The question here is at which biaxial strain in the (001) plane the mean nearest-neighbour distance of NaGa4 (I4/mmm) reaches 2.7244 Å, within 0.0020 Å. We answer it with PBE calculations in SIESTA. The available settings are limited to -3.6, -2.4, -1.2 and 0 %.

The first calculation is done at 0 %. It comes out at 2.7363 Å. Our current value is too high, and stretching a crystal usually moves its atoms apart. The search therefore moves to -1.2 %, which gives 2.7254 Å. This lies within the tolerance around the target of 2.7244 Å, and the search stops after two runs.